# The basal-plane Drude plasma energy of CaCuO2 (P4/mmm) as a function of pressure

The question considered here is the pressure at which CaCuO2 (P4/mmm) attains a basal-plane Drude plasma energy of 5.670 eV, with a tolerance of 0.020 eV. Calculations with PBEsol, carried out in the unnamed code, are used to answer it. Calculations are available only at 0, 5, 10 and 20 GPa.

A first calculation at 0 GPa yields 5.315 eV. A value that is too low at the very edge of the range leaves only one direction open. Accordingly, 10 GPa is tried next, with a result of 5.513 eV. A linear estimate from the last two runs places the target at about 17.9 GPa. The run is made at 20 GPa, the nearest available setting, and gives 5.668 eV. With this result inside the tolerance, the search is complete after three runs.